Question: which of the 13 crystals of space group I4mm has a maximum zone-centre phonon frequency without LO shift of 573.42 cm⁻¹, within 20.00 cm⁻¹? I calculate the maximum zone-centre phonon frequency without LO shift with MACE-MPA-0 in MACE, one candidate at a time.

I collect the mean nearest-neighbour distance of each candidate from earlier calculations in the table below.

```
candidate,mean nearest-neighbour distance (Å)
ZrHf2CN2,2.2535
KLi2CuO2,2.0224
RbYTiO4,2.1672
Ge4PbTe2Se3,2.7383
SmCuBiO4,2.1772
ScNiPtSi2,2.4300
SrCuSnO4,2.0944
CaRuPbO4,2.0991
LaInPdO4,2.1747
Ca3HfSnO7,2.1342
TaNbSe5,2.4641
AlBiTeO2,2.2702
Nb2VCN2,2.1131
```

Among crystals of space group I4mm, a larger mean nearest-neighbour distance has mostly gone with a lower maximum zone-centre phonon frequency without LO shift in earlier results, so I let the mean nearest-neighbour distance guide my choice. Run 1 is Ca3HfSnO7, giving 763.89 cm⁻¹. The result is too high. Next is AlBiTeO2, with a mean nearest-neighbour distance of 2.2702 Å, which is larger. It gives 530.84 cm⁻¹. Drawing a straight line through the last two points, I expect the target near a mean nearest-neighbour distance of 2.2454 Å. I take ZrHf2CN2 (2.2535 Å) and get 544.66 cm⁻¹. Too low, so next a crystal with a smaller mean nearest-neighbour distance: SmCuBiO4, at 2.1772 Å. It gives 459.96 cm⁻¹. For SmCuBiO4 the value went the wrong way despite its mean nearest-neighbour distance, so the rule of thumb does not hold every time. The search continues. Since the value is too low, I pick RbYTiO4, whose mean nearest-neighbour distance is smaller at 2.1672 Å. Result: 859.78 cm⁻¹. Since the value is too high, I pick LaInPdO4, whose mean nearest-neighbour distance is larger at 2.1747 Å. Result: 591.15 cm⁻¹. That is within tolerance: LaInPdO4 gives 591.15 cm⁻¹. Total: six runs.